The task is to find, among 13 crystals of space group I-42m, one with a lattice parameter a of 5.601 Å within 0.040 Å. Candidates are calculated one by one with optB88-vdW in SIESTA.

Known values of the mean atomic mass for all candidates:

| candidate | mean atomic mass (u) |
|---|---|
| ScTi2CuO6 | 30.02 |
| Li3PS4 | 22.50 |
| ScTi2AuO6 | 43.37 |
| BaCaRu2O6 | 47.55 |
| Hf3TiO8 | 59.28 |
| NaMn2InSe4 | 70.45 |
| ScTi2AgO6 | 34.46 |
| Cu3SbS4 | 55.08 |
| NaMn2InS4 | 46.99 |
| HfTi3O8 | 37.51 |
| Zn2GaCuTe4 | 96.80 |
| Cu2HgSnS4 | 71.83 |
| Mg2InCuS4 | 44.40 |

The search is guided by a trend seen in earlier results for crystals of space group I-42m: where the mean atomic mass is higher, the lattice parameter a is mostly larger as well. The search starts with ScTi2AgO6, which gives 5.288 Å. To raise the result, a crystal with a higher mean atomic mass is taken: BaCaRu2O6 (47.55 u). Its result is 5.570 Å. This is the crystal that was looked for, and the search stops here.